**Which of the crystals that contain bismuth has the wanted electronic permittivity: work so far**

Among 11 crystals that contain bismuth, we want one with an electronic permittivity of 8.609, accepting a deviation of up to 0.200. The candidates are run one by one with PBEsol in the unnamed code.

The table below lists the band gap of each candidate, taken from earlier calculations.

| candidate | band gap (eV) |
|---|---|
| Li3BiS3 (R3c) | 2.5 |
| RbKBi2F8 (P2/m) | 4.6 |
| AlBiS3 (R3c) | 1.3 |
| NbBiO4 (P-1) | 2.5 |
| Bi2IBrO2 (Pmn2_1) | 2.1 |
| BaBiAsO6 (P312) | 1.7 |
| KHf2BiO6 (I-42m) | 2.4 |
| NaBiS2 (R-3m) | 1.4 |
| Ba2TaBiO6 (C2/m) | 2.4 |
| Li3BiSe3 (R3c) | 2.0 |
| NaZr2BiO6 (R3) | 3.2 |

Earlier results for crystals that contain bismuth show that those with a larger band gap mostly have a lower electronic permittivity. We use this to guide the choice of candidates. A first run for KHf2BiO6 yields 5.868. This falls short of the target. A candidate with a smaller band gap is needed, and AlBiS3, with a band gap of 1.3 eV, gives 10.739. A linear estimate from the two most recent results gives a band gap of about 1.8 eV. The nearest remaining crystal is BaBiAsO6, with 1.7 eV, and it gives 4.220. A straight line through the last two results puts the target at a band gap of about 1.4 eV. Of the remaining candidates, NaBiS2 (1.4 eV) comes nearest, and it gives 8.628. This crystal is the one we were looking for, so the search stops here.